At which biaxial strain in the (10-10) plane does the mean nearest-neighbour distance of Sc2In (P6_3/mmc) reach 2.96 Å, within 0.01 Å? I answer this with WC calculations in SIESTA. For this exercise, runs are possible at -3.6, -2.4, -1.2 and 0 % only.

I start at -2.4 % and get 2.92 Å. The value so far is too low. Since stretching a crystal usually moves its atoms apart, I know which side to search on, and I try -1.2 % next. It gives 2.94 Å.

According to a linear estimate from the last two runs, about 0.0 % should hit the target. The nearest available choice is 0 %. It yields 2.96 Å. Close enough: the search finishes here, after three runs in total.